Selecting from crystals of space group P-3m1 by effective hole mass

Calculations with GLLB-SC in GPAW 26.7.0 are run on 11 crystals of space group P-3m1 in turn. The aim is an effective hole mass of 0.62 mₑ. The tolerance is 0.02 mₑ. PBE was used for an earlier relaxation of the crystal structures. Each candidate has a band gap from earlier calculations. These values are collected in the following table.

```
candidate   band gap (eV)
SrMg2N2              3.71
CaMg2Sb2             1.86
Zr2HfO6              6.32
BaSrMg4Bi4           1.32
BaCd2P2              1.36
Sc2AlN3              1.83
BaSrMg4As4           2.39
BaSrMg4Sb4           1.91
AlInCu2Se4           1.45
BaSrMg4P4            2.55
SrZn2N2              1.39
```

The choice of candidates is guided by earlier results for crystals of space group P-3m1. In these, the effective hole mass is mostly larger when the band gap is larger. The search starts with BaSrMg4Sb4. The result is 0.28 mₑ. Since the value is too low, the next crystal needs a larger band gap. SrMg2N2 has a band gap of 3.71 eV. Its calculated value is 0.61 mₑ. This is the crystal the search was looking for. It was found after two runs.